Using the unnamed code with DD-RSH-CAM+SOC, we search for the biaxial strain in the (10-10) plane at which the minimum direct gap of SrBi2O6 (P-31m) equals 4.14 eV, allowing 0.01 eV. Structural relaxation was done separately, with HSE06. Runs can be performed at 0, +1.5, +3 and +4.5 %, but not at any intermediate setting.

A first run at 0 % gives 4.43 eV.

The first run used an end setting of the range and gave a value that is too high, so only settings on one side remain. We therefore continue with +3 %, which gives 4.28 eV.

A linear estimate from the last two results points to about +5.8 %, so we run at +4.5 % and obtain 4.14 eV.

This lies within the tolerance, which completes the search.